Finding a target band gap among crystals of three elements

Among 12 crystals of three elements, I looked for one with a band gap of 1.204 eV to within 0.200 eV, running HSEsol in the unnamed code on one candidate after the other. These runs start from structures that had already been relaxed with r2SCAN. Every candidate has a known mean atomic mass, shown in the following table.

\begin{tabular}{lrr}
\hline
candidate & structure & mean atomic mass (u) \\
\hline
MgZn4O5 & C2/m & 36.6 \\
W2MoO9 & Cmmm & 50.6 \\
ZnPbTe2 & I4/mcm & 131.9 \\
Ca2MgS3 & Cc & 33.4 \\
CaAgAs & P6\_3/mmc & 74.3 \\
Sc4AlN5 & Immm & 27.7 \\
Al4CuIr5 & P4/mmm & 113.3 \\
TaNbN2 & Cmc2\_1 & 75.5 \\
CrMoP2 & P-3m1 & 52.5 \\
NaLiC2 & Imm2 & 13.5 \\
In3Bi2P & P3m1 & 132.2 \\
Si2SnO6 & C222 & 30.1 \\
\hline
\end{tabular}

Among crystals of three elements, a higher mean atomic mass has mostly gone with a smaller band gap in earlier results, so the next candidate is chosen accordingly.

1. Starting with TaNbN2, the calculated band gap is 0.000 eV.
2. The result is below the target, so I moved to a crystal with a lower mean atomic mass, namely W2MoO9 at 50.6 u. It gives 1.201 eV.

The value is acceptably close to 1.204 eV, which makes this crystal the answer.